This section looks for a crystal among 11 crystals that contain strontium whose effective electron mass is 0.14 mₑ, give or take 0.01 mₑ. Candidates are calculated one by one with PBEsol in VASP 6.6.1.

The table below summarizes what earlier calculations give for the band gap of each candidate.

| candidate | structure | band gap (eV) |
|---|---|---|
| BaSrF4 | R-3m | 6.688 |
| BaSr3O4 | Pm-3m | 2.313 |
| SrSc2B2O7 | R32 | 4.516 |
| Sr2Ga2HgO6 | R-3m | 0.596 |
| SrSn2PbO6 | Fm-3m | 1.362 |
| Sr2HfSnO6 | Pmna | 2.819 |
| Sr2NbSbO6 | I4/m | 1.161 |
| SrCdSn2O6 | R3 | 1.655 |
| Ba3Sr2CdO6 | Pmmm | 0.854 |
| SrMgO2 | Pnma | 3.020 |
| Sr2ZnAsP | Cmc2_1 | 0.527 |

The choice is guided by earlier results for crystals that contain strontium: those whose band gap is larger mostly have an effective electron mass that is larger.

1. Starting with SrSc2B2O7, the calculation gives 0.62 mₑ.
2. With the result above the target, we try Sr2ZnAsP, whose band gap of 0.527 eV is smaller. Its result is 0.14 mₑ.

That settles it: this is the crystal the search set out to find.